## Searching crystals of the NiAs type for a target elastic constant C44

I looked for a crystal among 9 crystals of the NiAs type with an elastic constant C44 of 44.1 GPa, give or take 3.0 GPa. Each candidate was calculated in turn with PBEsol in the unnamed plane-wave code. The table below gives the mean nearest-neighbour distance of each candidate, taken from earlier calculations.

```
candidate  mean nearest-neighbour distance (Å)
RhPb                                     2.737
PtSb                                     2.751
SmY                                      3.568
WN                                       2.172
AlI                                      3.212
TiAl                                     2.832
NbN                                      2.194
AuSi                                     2.615
AuBi                                     2.872
```

Earlier results for crystals of the NiAs type show that those with a larger mean nearest-neighbour distance mostly have a lower elastic constant C44. I used this to guide the choice.

1. For RhPb, the first one I calculated, the elastic constant C44 is 82.3 GPa.
2. Since the result is above the target, I picked AuBi, with a larger mean nearest-neighbour distance of 2.872 Å. Its result is 28.0 GPa.
3. By a straight line through the two latest results, the target lies near a mean nearest-neighbour distance of 2.832 Å. So next is TiAl, at 2.832 Å: 79.8 GPa.

After three runs, the search ends without a match. Going by the results so far and the rule I used to pick candidates, the crystal I am after should have a mean nearest-neighbour distance between 2.832 Å and 2.872 Å, but none of the untried candidates falls in that range. The closest I got was AuBi, at 28.0 GPa.